The task is to find the biaxial strain in the (0001) plane at which Si3Ge (R3m) has an in-plane stress of 2.4 GPa, to within 0.6 GPa. Calculations with PBE, performed in GPAW, provide the answer. Each run must use one of the following settings: -3, -1.5, +1.5 and +3 %.

A first calculation is made at −1.5 %. The result is −3.1 GPa. Because the current value is too low and more stretching needs more tensile stress, the setting is moved accordingly. The run at +3 % gives 5.2 GPa. The last two runs suggest, by a linear estimate, a setting of about +1.5 %. The closest one available is +1.5 %, and it yields 2.8 GPa. This result lies within the tolerance of the target, and the search ends here.